Target: a density of states near the Fermi level of 0.188 states/eV per atom for Be (hcp), within 0.001 states/eV per atom. The share of Be replaced by Zn is varied in PBEsol runs with GPAW 26.7.0. We can run at 0, 33.3, 50, 83.3 and 100 % only.

A first run at 100 % yields 0.205 states/eV per atom. Because the first run already sits at the end of the available range and its result is too high, the search continues on the one remaining side with 50 %, which yields 0.185 states/eV per atom.

Since the results at 50 % and 100 % bracket the target, 83.3 % is tried next and gives 0.190 states/eV per atom. The search ends without a match. Of 50 % and 83.3 %, whose results enclose the target 0.188 states/eV per atom, 83.3 % is closer with 0.190 states/eV per atom, but still outside tolerance. A linear estimate places the target at about 70 %.